To determine the biaxial strain in the (001) plane at which CuAg4PdSn2 (Pm) attains a density of 10.306 g/cm³, within 0.010 g/cm³, a series of PBEsol calculations was carried out in the unnamed plane-wave code. Only the settings -1.5, -0.75, 0, +0.75 and +1.5 % can be examined, as the runs are restricted to these values.

Starting at 0 %, the calculation gives 10.255 g/cm³.

It is known that stretching a crystal usually lowers its density. As the result so far was too low, the search continued with -0.75 %, yielding 10.307 g/cm³. This lies within the tolerance, and the search ended there.